Which of 10 crystals of space group Cmmm that contain oxygen has a density of 5.22 g/cm³, within 0.20 g/cm³? We calculate the density for one candidate at a time, with r2SCAN in the unnamed plane-wave code. One property is known from the start: the mean atomic mass. The table lists it for every candidate.

```
candidate	mean atomic mass (u)
Mg7ZnO8	22.7
Ba2SrTi3O9	43.3
BaSrPb2O6	73.5
WMoO4	57.3
Ti2SnPb3O9	65.3
SiGeSn2O8	38.8
SiGeO4	27.5
Si3SnO8	27.6
TiNbCr2O8	31.1
TiVO4	27.1
```

Among crystals of space group Cmmm that contain oxygen, a higher mean atomic mass mostly goes with a higher density, according to earlier results. The search uses this to pick the next candidate.

First up is Ba2SrTi3O9, with a density of 5.77 g/cm³. Too high. SiGeSn2O8 has a lower mean atomic mass, namely 38.8 u, so it comes next. It gives 6.29 g/cm³. Against expectation, SiGeSn2O8 moved the value away from the target. The mean atomic mass is only part of the story. We keep looking. To bring the value down, we need a lower mean atomic mass. SiGeO4 has 27.5 u and gives 5.35 g/cm³. That matches the target of 5.22 g/cm³. The search ends here, after three runs.